The question for this entry: which of 14 crystals that contain calcium has a minimum direct gap of 4.6 eV, within 0.2 eV? We calculate the minimum direct gap with LDA in FLEUR MaX-R8.1, one candidate at a time. Keep in mind that the geometries were taken from a PBEsol relaxation done beforehand. Each candidate's mean atomic mass is known in advance and given below.

```
candidate           mean atomic mass (u)
CaZn2P2 (P-3m1)                    46.56
BaCaBr2F2 (R3m)                    62.54
CaAl2S4 (spinel)                   31.75
CaF2 (fluorite)                    26.02
SrCa3O4 (R-3m)                     33.98
CaMg2As2 (P-3m1)                   47.71
SrCaZr2O6 (P4/mmm)                 40.61
Ca3AsN (Pm-3m)                     41.83
BaCa2F6 (P-3m1)                    36.83
Ba2CaWO6 (Fm-3m)                   59.46
CaMg2Bi2 (P-3m1)                  101.33
Ca2PH (P3m1)                       28.03
Ca2Mg2OF6 (Pmmn)                   23.52
CaZn2As2 (P-3m1)                   64.14
```

For crystals that contain calcium, earlier results show a minimum direct gap that is mostly smaller where the mean atomic mass is higher. We let this guide which candidate to try.

We begin with Ba2CaWO6 and obtain 2.8 eV.

Below target, so we go to Ca3AsN, whose mean atomic mass is lower at 41.83 u. Result: 0.6 eV.

With Ca3AsN we went further from the target instead of closer. The mean atomic mass clearly does not decide everything, but we continue. To bring the value up we choose a lower mean atomic mass: Ca2Mg2OF6 has 23.52 u and gives 4.5 eV.

That is within the tolerance, so this is the crystal we were looking for.